Which of 8 crystals of space group R-3m has a basal-plane thermal expansion coefficient at 300 K of 9 ×10⁻⁶/K, within 1 ×10⁻⁶/K? We calculated the basal-plane thermal expansion coefficient at 300 K with r2SCAN in VASP 6.6.1, one candidate at a time. The table below lists the shear modulus of each candidate from earlier calculations.

```json
[
  {"candidate": "CoPtO2", "shear modulus (GPa)": 115.64},
  {"candidate": "MgHgO2", "shear modulus (GPa)": 28.36},
  {"candidate": "CaHgO2", "shear modulus (GPa)": 16.01},
  {"candidate": "Ir", "shear modulus (GPa)": 184.40},
  {"candidate": "Rh", "shear modulus (GPa)": 128.25},
  {"candidate": "ScInTe2", "shear modulus (GPa)": 22.78},
  {"candidate": "CoPdO2", "shear modulus (GPa)": 94.64},
  {"candidate": "GaSb", "shear modulus (GPa)": 32.05}
]
```

Earlier results for crystals of space group R-3m show that those with a higher shear modulus mostly have a smaller basal-plane thermal expansion coefficient at 300 K. We used this to guide the choice.

For CoPtO2, the first candidate, the basal-plane thermal expansion coefficient at 300 K is 6 ×10⁻⁶/K. The result falls short of the target. GaSb, with its lower shear modulus of 32.05 GPa, gives 8 ×10⁻⁶/K. This crystal meets the target of 9 ×10⁻⁶/K, and the search ends.